Target strain normal to the plane for ZrTi3N4 (Cmmm): a scan over biaxial strain in the (001) plane

The aim is to find the biaxial strain in the (001) plane at which the strain normal to the plane of ZrTi3N4 (Cmmm) reaches 1.025 %, within 0.100 %. Calculations with r2SCAN in VASP answer this. The set of possible settings was limited to -1.6, -0.8, +0.8 and +1.6 %.

We begin at +1.6 %. The result is -0.992 %. The value obtained so far is too low. Since a crystal that is stretched in a plane usually gets thinner across it, the search moves to -0.8 %. This run gives 0.509 %. A straight line through the last two runs reaches the target at about -1.63 %. The nearest available setting is -1.6 %. It gives 1.062 %. The tolerance is met, and the search stops after three runs.